We look among 13 elemental crystals for one with an elastic constant C11 of 153.46 GPa, within 20.00 GPa. The elastic constant C11 is calculated for one candidate at a time, with RPBE in SIESTA. The mean nearest-neighbour distance of the candidates, from earlier calculations, is listed below.

| candidate | structure | mean nearest-neighbour distance (Å) |
|---|---|---|
| Ge | diamond | 2.55 |
| Li | bcc | 3.00 |
| Nb | bcc | 2.89 |
| Sn | diamond | 2.92 |
| C | diamond | 1.56 |
| In | fcc | 3.46 |
| Si | diamond | 2.38 |
| Ca | fcc | 3.91 |
| Mg | fcc | 3.23 |
| Mo | bcc | 2.75 |
| Ta | bcc | 2.89 |
| Cu | fcc | 2.60 |
| Sc | bcc | 3.22 |

This trend holds for elemental crystals in earlier results: a larger mean nearest-neighbour distance mostly means a lower elastic constant C11. It guides the next choice.

The search begins with Ge, which gives 99.10 GPa.

Since the value is too low, we try Si. Its mean nearest-neighbour distance of 2.38 Å is smaller. The result is 150.95 GPa.

The result is close enough to 153.46 GPa, so this is the crystal looked for.